## Finding a suitable maximum zone-centre phonon frequency without LO shift among crystals of four elements

The aim is to find, among 10 crystals of four elements, a crystal with a maximum zone-centre phonon frequency without LO shift of 3358.9 cm⁻¹, allowing 30.0 cm⁻¹. Calculations with PBEsol in VASP are done for one candidate after another.

As a starting point, the following table gives the volume per atom of each candidate, taken from earlier calculations.

```
candidate   structure  volume per atom (Å³)
Ca2Sc2As2C      P-6m2                22.671
NaLiH4N2         Fdd2                 9.044
NaSr2BrO6       Fm-3m                12.405
HgSiCS           P3m1                15.668
Al3Ga2InN6       P3m1                11.556
CaMg2AsN       P4/mmm                16.926
SrMg2ZnIn        I4mm                25.359
SnPbSeS          P3m1                26.828
ScPb2BiO6        Amm2                14.561
Si4GeSnN8          Pm                11.616
```

Within crystals of four elements, earlier results link a larger volume per atom to a lower maximum zone-centre phonon frequency without LO shift in most cases, which offers a guide for the search. For NaSr2BrO6, the first candidate, the calculated maximum zone-centre phonon frequency without LO shift is 713.6 cm⁻¹. This is too low, so a crystal with a smaller volume per atom is chosen next: NaLiH4N2, with a volume per atom of 9.044 Å³. It gives 3369.2 cm⁻¹. The search thus ends with this crystal, which matches the target of 3358.9 cm⁻¹ within the tolerance. In total it took two runs.